I sought the biaxial strain in the (001) plane at which the density of states near the Fermi level of Cr3GaN (Pm-3m) reaches 0.99 states/eV per atom within 0.01 states/eV per atom, using PBE calculations in VASP. Calculations can be carried out only at the following settings: -3.6, -2.4, -1.2 and 0 %.

The initial calculation at 0 % resulted in 1.05 states/eV per atom. Starting from an extreme setting gave a value that was too high. With every remaining setting on one side, -2.4 % was tried next, and the result was 0.99 states/eV per atom. With this value inside the tolerance, I stopped the search after two runs in total.